It is to be determined which of 12 crystals of space group Fmm2 reaches a formation energy of −1.336 eV/atom, with a tolerance of 0.060 eV/atom. The calculations are run one candidate at a time in VASP, with LDA. The mean atomic mass is already known for each candidate and is listed below.

| candidate | mean atomic mass (u) |
|---|---|
| Li3PSe2S2 | 34.2 |
| Li6Zn2Pd6GeSn | 62.6 |
| Li6Zn2Ir6GeSn | 94.8 |
| Si2Ge2Sn3Pb | 95.6 |
| In4TeSe2S | 97.1 |
| Zn2AlAgS2O2 | 45.2 |
| AlIn3Sb2As2 | 95.6 |
| Si2Ge2SnPb3 | 117.7 |
| Rb2TeBr3Cl3 | 71.6 |
| Fe2SiO4 | 29.1 |
| Fe3NiB2 | 41.3 |
| Fe3CoB2 | 41.3 |

Among crystals of space group Fmm2, a higher mean atomic mass has mostly been found together with a higher formation energy in earlier results. The choice of the next candidate was guided by this.

First, Fe2SiO4 is tried, giving −1.850 eV/atom.

The result is below the target. Zn2AlAgS2O2, whose mean atomic mass is higher (45.2 u), is calculated next, and −1.315 eV/atom is obtained.

Since the result lies within the tolerance of the target, the search among the crystals is ended here, after two runs.